## A target electron affinity and where to find it among films with (100) faces

The goal is an electron affinity of 3.414 eV, within 0.090 eV, found among 14 films with (100) faces. The electron affinity of each candidate is calculated in turn with HSE06@PBE in GPAW. The geometries used here had been relaxed with PBEsol first.

Earlier calculations give the band gap for each candidate:

| candidate | crystal structure | film | band gap (eV) |
|---|---|---|---|
| Al2In3As5(100) | Imm2 | 4.2 Å | 2.23 |
| Ta2O5(100) | Pmmn | 5.8 Å | 4.24 |
| Ga2AsP(100) | Pmn2_1 | 3.9 Å | 2.38 |
| ZnSiN2(100) | Pna2_1 | 7.9 Å | 3.46 |
| In2PBr(100) | Pmn2_1 | 8.3 Å | 0.99 |
| Cd2PbS3(100) | Imm2 | 8.4 Å | 2.54 |
| In3AsP2(100) | I-4m2 | 8.4 Å | 1.72 |
| BiSbSe3(100) | Pnma | 5.8 Å | 1.39 |
| ZnCdHgTe3(100) | Imm2 | 6.7 Å | 1.87 |
| Al3In2P5(100) | Imm2 | 6.0 Å | 1.12 |
| Sr2MgB2S6(100) | C2/m | 14.5 Å | 2.56 |
| K2PtH4(100) | I4/mmm | 5.7 Å | 4.24 |
| Hf3Sn2O10(100) | – | 9 Å, Sn at the surface | 1.93 |
| Al3Sb2P(100) | Imm2 | 8.4 Å | 1.53 |

We can use a trend seen before in films with (100) faces: a larger band gap mostly comes with a smaller electron affinity. It points to the next candidate.

For Hf3Sn2O10(100), the first candidate, the calculation gives 4.814 eV.

Since the result is too high, we turn to ZnSiN2(100), which has a larger band gap (3.46 eV). It gives 3.114 eV.

That is too low, so next is a crystal with a smaller band gap. This is Sr2MgB2S6(100), at 2.56 eV, and it gives 2.562 eV.

With Sr2MgB2S6(100) the result moved further from the target, so the band gap is only a rough guide. We continue. Since the result is too low, we turn to Ga2AsP(100), which has a smaller band gap (2.38 eV). It gives 3.430 eV.

This is the one. No further candidates are needed.